I looked for the biaxial strain in the (001) plane at which the mean nearest-neighbour distance of GeSnO2 (P4/nmm) comes to 2.1541 Å, within 0.0020 Å, using r2SCAN+rVV10 in VASP. The available settings for runs are 0, +1.5, +3 and +4.5 %, and no others.

Run one, at 0 %: 2.1392 Å.
The value so far is too low. Since stretching a crystal usually moves its atoms apart, the next run was +3 %, which gave 2.1693 Å.
From a straight line through the last two points, the target falls at about +1.5 %. At +1.5 %, the nearest setting, the result is 2.1542 Å.
This lies within the tolerance of the target, which ends the search.